Which of 12 films that contain sodium has an electron affinity of 2.576 eV, within 0.080 eV? The candidates are calculated one by one with PBE in Quantum ESPRESSO.

The following table lists the band gap of the candidates, taken from earlier calculations.

```
candidate	crystal structure	film	band gap (eV)
Na2TaNbO6(11-20)	R-3	5.5 Å	3.5
NaSbSeS(11-20)	R3m	10.2 Å	1.1
Na3PSe4(100)	P-42_1c	11.0 Å	1.5
NaCl(110)	rock salt	12.1 Å	4.3
Na2ClF(110)	P4/mmm	10.6 Å	5.0
Na6PbO5(100)	I4mm	7.8 Å	0.2
Na2Ag2TeO(100)	Cmm2	16.3 Å	1.6
Na6HgPb2O6(110)	–	7 Å, Pb at the surface	1.4
Na4IrO4(001)	I4/m	7.1 Å	0.3
NaLuO2(001)	I4_1/amd	10.1 Å	2.9
NaCuCl2(11-20)	P3m1	6.1 Å	2.2
Na2Se(110)	antifluorite	19.4 Å	1.9
```

Among films that contain sodium, a larger band gap has mostly gone with a smaller electron affinity in earlier results, and the search makes use of this.

For NaSbSeS(11-20), the first candidate, the calculated electron affinity is 3.636 eV.

As the value exceeds the target, the next candidate is chosen with a larger band gap. This is NaLuO2(001) (2.9 eV), which yields 1.443 eV.

A straight line through the last two results puts the target at a band gap of about 2.0 eV. Of the remaining candidates, Na2Se(110) comes nearest (1.9 eV), and it gives 2.702 eV.

A straight line through the last two results puts the target at a band gap of about 2.0 eV. Of those left, NaCuCl2(11-20) comes nearest (2.2 eV), and it gives 2.603 eV.

This crystal is therefore the one sought, and the search ends.